Target: a mean nearest-neighbour distance of 2.907 Å for DyPtBi (half-Heusler), within 0.003 Å. To get there, the biaxial strain in the (001) plane is changed and each run is calculated in VASP with PBEsol. Calculations are limited to 0, +1.2, +2.4 and +3.6 %.

At 0 % the result is 2.886 Å. So far the value is too low. Known from physics: stretching a crystal usually moves its atoms apart. Next run uses +1.2 % and gives 2.898 Å. Drawing a straight line through the two latest results points to roughly +2.1 %. At +2.4 %, the nearest setting, the value is 2.913 Å. Between +1.2 % and +2.4 % the result passes 2.907 Å, yet both miss the tolerance. There is no setting in between. Best available: +2.4 %, giving 2.913 Å. By a straight line between the two, the target would be reached at roughly +1.9 %.